For ZrS3 (P2_1/m), the task is to find the strain along [100] under uniaxial stress at which the density equals 3.711 g/cm³ to within 0.005 g/cm³. The runs below are r2SCAN+D3(BJ) calculations done in the unnamed plane-wave code. The runs can only be made at the following settings: -2, -1, 0, +1 and +2 %.

As a starting point, we take -2 %. The result is 3.791 g/cm³. At this point the value is too high. It is known that stretching a crystal usually lowers its density, so the search moves to -1 %. The result there is 3.764 g/cm³. The last two runs define a straight line, which crosses the target at about +1.0 %. At +1 %, the nearest available setting, the result is 3.713 g/cm³. With this result close enough to 3.711 g/cm³, the search ends after three runs.